Calculations with PBEsol+U, run in SIESTA, were set up to find the pressure at which the band gap of Ta3VO10 (Pm) reached 1.279 eV, give or take 0.020 eV. Only a fixed set of settings was available for the simulations: 0, 3, 6 and 12 GPa.

Starting at 0 GPa, the calculation returned 1.063 eV. An extreme setting opened the search and produced a value below the target. The next step therefore went the only way left, to 3 GPa, where the result was 1.178 eV. Drawing a straight line through the two latest results suggested about 5.6 GPa. The nearest setting, 6 GPa, gave 1.293 eV. This matched 1.279 eV closely enough, and the search was complete.